The candidates are 10 crystals of two elements. The goal is a linear thermal expansion coefficient at 300 K of 14 ×10⁻⁶/K, within 1 ×10⁻⁶/K. We calculate the linear thermal expansion coefficient at 300 K of one candidate after another, with PET-OMAD-S in UPET.

Earlier calculations provide the shear modulus. The table shows it for each candidate.

```json
[
  {"candidate": "InP", "structure": "wurtzite", "shear modulus (GPa)": 29.91},
  {"candidate": "BaSr3", "structure": "Fm-3m", "shear modulus (GPa)": 6.31},
  {"candidate": "Ca2Sb", "structure": "I4/mmm", "shear modulus (GPa)": 26.69},
  {"candidate": "AlNi", "structure": "R-3m", "shear modulus (GPa)": 60.82},
  {"candidate": "ScH2", "structure": "fluorite", "shear modulus (GPa)": 58.29},
  {"candidate": "Ba2Si", "structure": "Pnma", "shear modulus (GPa)": 13.46},
  {"candidate": "YP", "structure": "rock salt", "shear modulus (GPa)": 57.40},
  {"candidate": "ZrS2", "structure": "Fd-3m", "shear modulus (GPa)": 27.79},
  {"candidate": "IrMo", "structure": "Pmma", "shear modulus (GPa)": 159.77},
  {"candidate": "Os7Re", "structure": "P-6m2", "shear modulus (GPa)": 225.11}
]
```

Earlier results for crystals of two elements help here. In these, the linear thermal expansion coefficient at 300 K is mostly smaller when the shear modulus is higher.

BaSr3 is calculated first. Its linear thermal expansion coefficient at 300 K is 28 ×10⁻⁶/K. Above the target. The next candidate, IrMo, has a higher shear modulus of 159.77 GPa. It gives 6 ×10⁻⁶/K. This is too low, so we need a lower shear modulus. AlNi has 60.82 GPa. Its result is 14 ×10⁻⁶/K. This is the crystal we were looking for.